At what strain along [100] under uniaxial stress does La4B2N5 (C2/m) have a mean nearest-neighbour distance of 1.947 Å, within 0.001 Å? PBEsol runs in Quantum ESPRESSO are used to find out. The available settings are -1.6, -0.8, 0, +0.8 and +1.6 %, and nothing in between can be run.

Run one: 0 %, giving 1.940 Å.

Because stretching a crystal usually moves its atoms apart, a value that is too low calls for a move toward +1.6 %. There the result is 1.952 Å.

The last two results, joined by a straight line, point to about +0.93 %. At +0.8 %, the closest setting, the value is 1.947 Å.

This lies within the tolerance. Done in three runs.